The density of Al2GaAsP2 (P3m1) depends on the biaxial strain in the (0001) plane. Runs with PBEsol in ABINIT are used to find where it comes to 3.30 g/cm³, within 0.01 g/cm³. Runs can only be done at 0, +1, +2 and +3 %. Nothing in between is available.

At +1 %, the first calculation yields 3.35 g/cm³. The value so far is too high. Since stretching a crystal usually lowers its density, the next run moves to +2 %, which gives 3.30 g/cm³. That is close enough to the target of 3.30 g/cm³, so the search stops here after two runs.